Tuning the band gap of GaP (zinc blende) through the biaxial strain in the (001) plane

This search looks for the biaxial strain in the (001) plane that gives GaP (zinc blende) a band gap of 1.255 eV, within 0.020 eV. Each run is a calculation with PBEsol in Elk 10.4.9. Runs were possible at a fixed set of values, namely -2.25, -1.5, -0.75 and 0 %.

The search begins at 0 %, which gives 1.456 eV.

The first run sat at one end of the range of settings, and its result came out too high. That leaves settings on one side only. The next run, at −1.5 %, gives 1.290 eV.

The last step went the right way, but not far enough. The next run goes further, to −2.25 %, and gives 1.205 eV.

The search stops here with no setting that fits. Neighbouring settings −2.25 % and −1.5 % give results on either side of 1.255 eV. Neither is within the tolerance. Setting −1.5 % comes closest, with 1.290 eV. Linear interpolation puts the target at around −1.81 %.